Pressure as a route to a target lattice parameter a in GeSn (zinc blende)

To find the pressure that brings the lattice parameter a of GeSn (zinc blende) to 5.99 Å within 0.01 Å, runs with MACE-MPA-0 in MACE are made at several settings. Runs could be performed at 0, 1, 2 and 4 GPa and at no other settings.

The first run, at 0 GPa, gives 6.11 Å. Here the value was too high, and pressure usually shortens the lattice parameters. The next setting chosen on that basis was 1 GPa, giving 6.07 Å.

The direction was right, the distance not. At 2 GPa, further along, the value is 6.04 Å. Drawing a straight line through the last two results puts the target near 3.7 GPa, so the next run is at 4 GPa, the closest setting available. It gives 5.99 Å. That result is within the tolerance, and no further runs were needed.

All of the runs just described appear in the table below, arranged in the order they were performed.

```
pressure (GPa)  a (Å)
0                6.11
1                6.07
2                6.04
4                5.99
```